Of 11 crystals that contain mercury, one was sought with a mean nearest-neighbour distance of 2.5646 Å, within 0.0400 Å. The mean nearest-neighbour distance was calculated candidate by candidate, using PBE+D3 in CP2K.

Candidates, with their mean atomic mass already known:

```
candidate    structure  mean atomic mass (u)
HgPbS2             R3m                117.98
Ba2HgB2O6         R-3m                 53.90
BaSr3Hg2Bi4         Cm                163.73
Cd2HgS3           P3m1                 86.93
Cd7HgTe2Se6       Amm2                107.28
ZnHgTeSe           R3m                118.14
HgTe          wurtzite                164.09
Ba2HgBi2          Ibam                178.64
Ba2In2HgO6        R-3m                 72.81
HgTe            P6_3mc                164.09
Cd2Hg2TeS3        P3m1                106.22
```

The next candidate was chosen using earlier results for crystals that contain mercury, in which a higher mean atomic mass mostly came with a larger mean nearest-neighbour distance. The first crystal calculated was Ba2HgB2O6, with a result of 1.7490 Å. Since the value was too low, the next candidate needed a higher mean atomic mass. ZnHgTeSe, at 118.14 u, was run and gave 2.6116 Å. The last two results, joined by a straight line, placed the target near a mean atomic mass of 114.64 u. The nearest candidate left, HgPbS2 at 117.98 u, was run next and gave 2.7879 Å. For HgPbS2, the result moved away from the target, against the expected trend. The mean atomic mass alone did not settle it. The search was continued. To bring the value down toward the target, a lower mean atomic mass was tried: Cd2HgS3, at 86.93 u, which gave 2.5454 Å. The value fell within the tolerance, so the search ended with this crystal.